Which of 13 single layers that contain sulfur has an electron affinity of 5.773 eV, within 0.060 eV? To find out, I calculated the electron affinity with PBE in PySCF 2.15.1 for one candidate after another.

Each candidate's band gap is known from earlier calculations and is given in the following table.

```
candidate,band gap (eV)
ZrHfSn4S12,0.96
Sn2SeS,1.05
PbPS3,1.96
ZrSn2S6,0.91
Bi2S3,1.08
HfS2,1.38
MoS2,1.65
Zr2PtSnS8,0.95
Hf6TeSe10S,0.56
SnPS3,1.53
TaRhS4,0.50
In8TeSe4S3,1.47
Pt2TeS3,1.43
```

Earlier results show that, among single layers that contain sulfur, a larger band gap mostly goes with a smaller electron affinity. This guided which candidate I tried next.

1. The first candidate was MoS2. Its electron affinity came out as 4.293 eV.
2. Too low. I picked ZrSn2S6 next, with a smaller band gap of 0.91 eV, and obtained 5.803 eV.

The value is close enough to 5.773 eV, so this crystal is the one I wanted, found after two runs.